Crystals of space group P-3m1: finding a crystal by its refractive index

Task: pick out, from 10 crystals of space group P-3m1, one with a refractive index of 2.126 (within 0.030). The refractive index comes from PBEsol runs in VASP 6.6.1, one crystal per run.

Earlier calculations give the minimum direct gap of each candidate. They are listed below.

```
candidate	minimum direct gap (eV)
Rb2BaMgP2O8	5.43
Cs3P2Cl9	2.01
Y2S3	1.92
KTlBr2	3.06
Ca2MgSe3	2.70
Cs3Bi2Br9	2.41
Sc2Ga3InN6	1.68
ScGaCu2O4	1.53
Ca2MgTe3	2.37
Ca2MgS3	3.21
```

Among crystals of space group P-3m1, a larger minimum direct gap mostly goes with a lower refractive index. We use this to choose the next candidate. Start with Ca2MgTe3. The calculated refractive index is 2.724. The result is above the target. We move to KTlBr2, with a larger minimum direct gap of 3.06 eV. Its result is 1.899. Drawing a straight line through the last two results suggests a minimum direct gap of about 2.87 eV. Next is Ca2MgSe3, which comes nearest with 2.70 eV. It returns 2.476. Consider where the search has led. The rule we followed, together with the results, puts the minimum direct gap of the wanted crystal between 2.70 eV and 3.06 eV. We have no untried candidate in that range, so the search stops. Of all the results, that of KTlBr2 came nearest, at 1.899.